The aim is to find the biaxial strain in the (001) plane at which the in-plane stress of CaS (rock salt) reaches -2.501 GPa, within 0.200 GPa. Calculations with PET-MAD-S 1.6 in UPET answer this. Calculations could be carried out at -1.5, -0.75, +0.75 and +1.5 % and at no other settings.

Run one is at +1.5 %, with a result of 2.003 GPa. The result so far is too high. It is known that more stretching needs more tensile stress. The next run therefore uses +0.75 %. It gives 1.049 GPa. By a linear estimate, the target lies at roughly -2.04 %. The run is made at -1.5 %, the nearest available setting. It returns -2.455 GPa. This value meets the target of -2.501 GPa within the tolerance. The search is complete.

The following table repeats each run from the text above in sequence.

| strain (%) | in-plane stress (GPa) |
|---|---|
| 1.5 | 2.003 |
| 0.75 | 1.049 |
| -1.5 | -2.455 |